We search 12 crystals that contain arsenic for a density of 12.0 g/cm³, within 0.3 g/cm³, calculating one candidate at a time with PET-OMat-S in UPET.

The mean atomic mass of each candidate is already known and is listed below.

| candidate | mean atomic mass (u) |
|---|---|
| Ta2Nb3As5 (C2/m) | 102 |
| In6AsP5 (Pmm2) | 77 |
| In4SbAsP2 (Pmm2) | 90 |
| TaAs (WC type) | 128 |
| AlGaIn2As2N2 (Pmm2) | 63 |
| Ga4As2PN (Cm) | 59 |
| Mg6SbAs2P (Fmm2) | 45 |
| In6AsN5 (P31m) | 69 |
| RuSbAs (Pmn2_1) | 99 |
| Pt6SbAs (P4/nmm) | 171 |
| In8AsN7 (R3) | 68 |
| Ta4As3P (C2) | 122 |

For crystals that contain arsenic, earlier results indicate that the density is mostly higher where the mean atomic mass is higher. The choice of candidates follows this.

1. A first calculation for Pt6SbAs gives 17.0 g/cm³.
2. Being above the target, this calls for a lower mean atomic mass. TaAs, at 128 u, gives 12.1 g/cm³.

This crystal meets the target of 12.0 g/cm³ within the tolerance, and the search stops.